# Tuning the volume per atom of AlAs (zinc blende) through the share of As replaced by P

The aim of this part of the work was to locate the share of As replaced by P for which the volume per atom of AlAs (zinc blende) equals 20.754 Å³ within a tolerance of 0.100 Å³. The calculations were carried out with LDA in GPAW. Since runs are possible only at 0, 16.7, 66.7, 83.3 and 100 %, the answer is restricted to these values.

Starting at 16.7 %, we obtain 21.976 Å³. This value is too high, and since a single run does not show in which direction to proceed, a second calculation was performed at 0 %, giving 22.380 Å³. A straight line through the last two results reaches the target at about 67 %. The nearest available setting is 66.7 %, which gives 20.814 Å³. This value lies within the tolerance, so the search was complete after three runs.